The aim is to find the pressure at which MoC (WC type) has a lattice parameter c of 2.786 Å, to within 0.001 Å. Calculations use PET-OMAD-S in UPET. The choice of setting is limited to 0, 2.5, 5 and 10 GPa.

The first run, at 0 GPa, gives 2.806 Å. So far the value is too high. We know that pressure usually shortens the lattice parameters. The search therefore moves to 5 GPa and obtains 2.796 Å. From a straight line through the last two points, the target lies at about 10.0 GPa. The run at 10 GPa gives 2.786 Å. This meets the target. At 10 GPa the value is 2.786 Å. The search took three runs.